Which of 13 crystals of three elements has a band gap of 4.483 eV, to within 0.200 eV? To answer this, the band gap is calculated for one candidate at a time, with PBEsol in SIESTA 5.4.2. Before these calculations, the structures were relaxed with HSE06.

The candidates, with their known mean atomic mass, are listed in the following table.

```
candidate         structure  mean atomic mass (u)
CdPb4Te5               C2/m                   158
Sc2Ge2O7               C2/m                    32
MgZn3Se4                 Pm                    67
MgZn3Se4                 Cm                    67
Mg2AsP7                  P1                    34
NbInO4                 P2/c                    45
CsPbBr3    cubic perovskite                   116
Mg6Se5S                C2/m                    48
CuWO4                  P2/c                    52
TiZnO3                  R-3                    32
Li3TaO4               I-43m                    33
InCuO2                 R-3m                    53
Sn2Pb3S5               R-3m                   102
```

Among crystals of three elements, a higher mean atomic mass has mostly gone together with a smaller band gap in earlier results, and this is used to choose among the candidates. The first candidate is InCuO2, whose band gap comes out as 0.366 eV. As the result lies below the target, the next choice is Sc2Ge2O7, with a lower mean atomic mass of 32 u. It gives 4.372 eV. That matches the target, 4.483 eV, and the search ends here.